The aim is to find which of 11 crystals that contain silicon has an electronic permittivity of 7.82, within 0.20. The electronic permittivity is calculated for one candidate at a time with PBEsol in VASP. Earlier calculations give the minimum direct gap for every candidate, as shown in the following table.

\begin{tabular}{lrr}
\hline
candidate & structure & minimum direct gap (eV) \\
\hline
TiSiO4 & Pmn2\_1 & 1.630 \\
Ti2SiGeO8 & I-4m2 & 2.805 \\
Li2SiO3 & Cmc2\_1 & 5.464 \\
Ti2SiGeN4O2 & P1 & 2.554 \\
HfSi2SnO8 & I-4m2 & 2.871 \\
Si5GeC6 & P31m & 2.190 \\
Si2SnC3 & Cmc2\_1 & 2.446 \\
TiPtSi & half-Heusler & 1.736 \\
HfTi2SiO8 & Pmm2 & 2.029 \\
Sc2SiSnO7 & Cm & 4.060 \\
LuNbSi2O8 & I-4m2 & 2.991 \\
\hline
\end{tabular}

The candidates are crystals that contain silicon. For such crystals that contain silicon, earlier results link a larger minimum direct gap with a lower electronic permittivity in most cases. The choice relies on this link.

For the first candidate, HfSi2SnO8, the electronic permittivity comes out as 3.97.

The result is too low, so the next candidate has a smaller minimum direct gap: TiPtSi, at 1.736 eV. It gives 17.94.

Fitting a straight line to the last two points gives a target minimum direct gap near 2.558 eV. Ti2SiGeN4O2, with 2.554 eV, is the nearest candidate left and gives 4.88.

Joining the two most recent results by a straight line indicates a minimum direct gap of about 2.370 eV. Among those left, Si2SnC3 (2.446 eV) lies nearest and gives 8.21.

Result of the search: no match. To meet the target of 7.82, the wanted crystal should have a minimum direct gap between 2.446 eV and 2.554 eV, judging from the computed values and the rule used to choose candidates. No untried candidate lies in this range. The best result was 8.21, for Si2SnC3.